### Control of mean nearest-neighbour distance in NaLiSn4As4 (P2/m) by biaxial strain in the (001) plane

The aim is to find the biaxial strain in the (001) plane at which NaLiSn4As4 (P2/m) has a mean nearest-neighbour distance of 2.756 Å, within 0.002 Å. The mean nearest-neighbour distance is calculated with r2SCAN in VASP. The available settings are limited to -1.6, -0.8, 0, +0.8 and +1.6 %.

At 0 %, the first run yields 2.740 Å. So far the value is too low. The next setting, +0.8 %, is chosen on the side indicated by the fact that stretching a crystal usually moves its atoms apart, and it gives 2.749 Å. A straight line through the last two runs reaches the target at about +1.42 %. The nearest available setting is +1.6 %, which gives 2.757 Å. With this result inside the tolerance, the search is complete after three runs.